Screening of crystals that contain aluminium by minimum direct gap

Among 13 crystals that contain aluminium, the one with a minimum direct gap of 2.3 eV, within 0.1 eV, was sought. The minimum direct gap was calculated for one candidate at a time with PBEsol in VASP 6.6.1. The candidates are listed below together with their mean nearest-neighbour distance, as determined in earlier calculations.

| candidate | mean nearest-neighbour distance (Å) |
|---|---|
| AlGaAg2O4 (P-3m1) | 1.99 |
| AlGa5As4P2 (R3) | 2.40 |
| Al2GaB3N6 (P31m) | 1.64 |
| Al2In4SbP5 (Pm) | 2.47 |
| LaScAlInO6 (I-4) | 2.00 |
| LiAlCd2Se4 (I-42m) | 2.48 |
| Al4BiSb3 (Cm) | 2.68 |
| ScAlTeC (R3m) | 2.17 |
| Al4GaInSb6 (P3m1) | 2.67 |
| YAl5N6 (P2/m) | 2.04 |
| Sc2AlGaP4 (P3m1) | 2.41 |
| AlGa2InP4 (P-42m) | 2.39 |
| Y2Al3N5 (I4/mmm) | 1.99 |

The selection was guided by earlier results for crystals that contain aluminium, in which a larger mean nearest-neighbour distance is mostly accompanied by a smaller minimum direct gap.

1. The first candidate is Al2GaB3N6, whose minimum direct gap was calculated as 4.0 eV.
2. This result is too high, so a candidate with a larger mean nearest-neighbour distance was taken next: ScAlTeC, with a mean nearest-neighbour distance of 2.17 Å. It gave 0.8 eV.
3. A crystal with a smaller mean nearest-neighbour distance was needed after this low value, and AlGaAg2O4, at 1.99 Å, was calculated, giving 2.3 eV.

The result matches the target of 2.3 eV, and the search among the crystals was ended.